Crystals of three elements: looking for a chosen band gap

Among 10 crystals of three elements, we want one whose band gap comes to 0.812 eV, within 0.100 eV. Calculations run one candidate at a time with rev-vdW-DF2+U in VASP. The crystal structures used here had been relaxed beforehand with PBEsol. The table below lists the mean atomic mass of each candidate, which is already known.

```
candidate  structure  mean atomic mass (u)
CsMgCl3     P6_3/mmc                  52.7
CsNiCl3     P6_3/mmc                  59.6
CsCuCl3     P6_3/mmc                  60.6
ZnCdSe2         P3m1                  83.9
MgZnTe2           Cm                  86.2
CdCoSe2           Cm                  82.3
BaTiO3      P6_3/mmc                  46.6
MgZnSe2           Cm                  61.9
Hf3TiO8        I-42m                  59.3
ZrMnO3           R-3                  38.8
```

Earlier results for crystals of three elements show that those with a higher mean atomic mass mostly have a smaller band gap, which helps choose where to look next.

We start with BaTiO3, which gives a band gap of 1.923 eV. Being too high, this points towards a higher mean atomic mass. The candidate Hf3TiO8, with a mean atomic mass of 59.3 u, gives 3.733 eV. This time the rule of thumb did not hold: Hf3TiO8 took us further from the target. So the mean atomic mass is not all that matters here. The search goes on. Being too high, this points towards a higher mean atomic mass. The candidate ZnCdSe2, with a mean atomic mass of 83.9 u, gives 0.773 eV. That matches the target of 0.812 eV, and the search ends after three runs.